Aim: among 12 crystals of the Cu3Au type, find one with a density of 13.3 g/cm³ (tolerance 0.5 g/cm³). Each candidate is calculated in turn with PET-MAD-S 1.6, using UPET. The mean atomic mass of each candidate is already known:

```json
[
  {"candidate": "InPd3", "mean atomic mass (u)": 108.5},
  {"candidate": "Al3Pb", "mean atomic mass (u)": 72.0},
  {"candidate": "InAu3", "mean atomic mass (u)": 176.4},
  {"candidate": "NbIr3", "mean atomic mass (u)": 167.4},
  {"candidate": "Al3Ag", "mean atomic mass (u)": 47.2},
  {"candidate": "Cd3Pd", "mean atomic mass (u)": 110.9},
  {"candidate": "CuAu3", "mean atomic mass (u)": 163.6},
  {"candidate": "Cu3Ir", "mean atomic mass (u)": 95.7},
  {"candidate": "YPb3", "mean atomic mass (u)": 177.6},
  {"candidate": "PtRh3", "mean atomic mass (u)": 126.0},
  {"candidate": "Al3Cu", "mean atomic mass (u)": 36.1},
  {"candidate": "Pd3Pt", "mean atomic mass (u)": 128.6}
]
```

Past results for crystals of the Cu3Au type: where the mean atomic mass is higher, the density is mostly higher too. Choosing candidates on that basis.

The first crystal calculated is InAu3, giving 15.8 g/cm³. Result above target. Next candidate CuAu3, whose mean atomic mass of 163.6 u is lower. It gives 16.7 g/cm³. CuAu3 breaks the rule of thumb, moving away from the target. So the mean atomic mass does not settle the matter by itself. Carrying on. Result above target. Next candidate PtRh3, whose mean atomic mass of 126.0 u is lower. It gives 14.8 g/cm³. From a linear estimate the target should lie at a mean atomic mass of about 96.3 u. The nearest candidate still untried is Cu3Ir, at 95.7 u, which gives 13.0 g/cm³. Match found: this is the crystal that was looked for. Search closed.